Our task is to find the strain along [0001] under uniaxial stress that brings the transverse strain of Sc3AlO6 (R3) to -0.52 %, within 0.06 %. Each trial is a calculation with PET-MAD-S 1.6, run in UPET. Not every setting can be computed. The runs are limited to -3, -1.5, +1.5 and +3 %.

At +3 %, the starting point, the value comes out as -0.66 %.

Here the result is too low. Since a crystal that is stretched in one direction usually shrinks across it, we can tell where to look rather than guess. The next run uses -1.5 %, and it yields 0.33 %.

With the target between the results at -1.5 % and +3 %, the obvious next step is +1.5 %. It yields -0.34 %.

The settings +1.5 % and +3 % are neighbours, and the target of -0.52 % lies between their results. Neither result is within the tolerance, though. The closest is +3 %, with -0.66 %. A straight line between the two results reaches the target at about +2.3 %.

Here are all the runs from this text, set out in order. The first row is the first run made.

| strain (%) | transverse strain (%) |
|---|---|
| 3 | -0.66 |
| -1.5 | 0.33 |
| 1.5 | -0.34 |